For BaSrZr2O6 (Amm2), the density should come to 5.466 g/cm³, within 0.020 g/cm³. Calculations with SevenNet-l3i5 in SevenNet determine the biaxial strain in the (001) plane needed. Calculations are available only at the following settings: 0, +1.5, +3 and +4.5 %.

At 0 %, the result is 5.527 g/cm³.

So far the result is too high. It is known that stretching a crystal usually lowers its density. The search therefore continues with +1.5 % and obtains 5.428 g/cm³. No available setting reaches the tolerance. The results for 0 % and +1.5 %, which are neighbours, lie on either side of the target of 5.466 g/cm³. Choosing the closer one gives +1.5 % with 5.428 g/cm³. On a straight line between them the target lies at about +0.9 %.